Among 13 crystals of four elements, we look for one with a band gap of 1.09 eV, to within 0.06 eV. Candidates are calculated one after another with PBE+D3 in SIESTA 5.4.2. The structures used here are those relaxed with r2SCAN.

The table below gives the known mean atomic mass of each candidate.

| candidate | mean atomic mass (u) |
|---|---|
| HgPbTeS (P3m1) | 141.86 |
| GaIn3AsP3 (Cm) | 72.75 |
| Cs2InAgF6 (Fm-3m) | 60.25 |
| Cs2InAgBr6 (Fm-3m) | 96.79 |
| AlGa2In3P6 (Cm) | 58.06 |
| Cs2InAgCl6 (Fm-3m) | 70.12 |
| Zn5HgSe2S4 (Cm) | 67.81 |
| Al3GaAsP3 (Cm) | 39.81 |
| CdHgSeS (R3m) | 106.01 |
| Cs2InAgI6 (Fm-3m) | 124.99 |
| AlGa2In3N6 (Cm) | 49.58 |
| ZnHgTeS (P3m1) | 106.41 |
| AlGa2In3Sb6 (Cm) | 103.45 |

In earlier results for crystals of four elements, the mean atomic mass and the band gap mostly move in opposite directions: a higher mean atomic mass, a smaller band gap. This trend guides the search among the candidates.

We start with Cs2InAgF6. The result is 2.17 eV.

Too high, so a higher mean atomic mass is chosen: ZnHgTeS, at 106.41 u. Result: 0.00 eV.

The linear estimate from the last two results is a mean atomic mass of about 83.22 u. The closest remaining candidate is GaIn3AsP3, at 72.75 u, which gives 0.54 eV.

The last result is too low, so the next candidate has a lower mean atomic mass: Zn5HgSe2S4, with 67.81 u. It gives 1.13 eV.

The tolerance is met, and the search ends with this crystal.